# A wanted Young's modulus sought among crystals that contain aluminium

Calculations with SevenNet-0 in SevenNet are made for one candidate at a time, to find which of 11 crystals that contain aluminium has a Young's modulus of 92.3 GPa within 7.0 GPa. The table below lists the volume per atom of the candidates as known from earlier calculations.

| candidate | volume per atom (Å³) |
|---|---|
| Al3GaIn2P2N4 (P1) | 15.3 |
| Al3CoRu2 (Cmmm) | 13.1 |
| Al4AsP3 (R-3m) | 16.7 |
| Al3Ga2As5 (R3m) | 23.6 |
| Al3InO6 (R3) | 9.7 |
| Al2RuMo5 (P-4m2) | 15.3 |
| Al2GaInSb4 (I-42m) | 31.7 |
| La2YAlO6 (P2_1) | 15.2 |
| AlIn3O6 (R-3) | 12.1 |
| Al3GaTe2Se2S2 (P1) | 28.5 |
| Al2NiCu (P3m1) | 13.5 |

Among crystals that contain aluminium, a lower Young's modulus is mostly seen where the volume per atom is larger, according to earlier results. This guides the selection.

The first candidate is Al3GaTe2Se2S2, for which a Young's modulus of 32.5 GPa is obtained. The result falls short of the target, and a candidate with a smaller volume per atom is therefore chosen, namely Al3Ga2As5 (23.6 Å³). It yields 80.2 GPa. Too low a value is obtained, so the search moves to a smaller volume per atom. For Al4AsP3, with 16.7 Å³, the result is 148.6 GPa. No crystal was found. To reach 92.3 GPa, a volume per atom between 16.7 Å³ and 23.6 Å³ would be required according to the results and the search rule, and no untried candidate has one. The value for Al3Ga2As5, 80.2 GPa, came closest.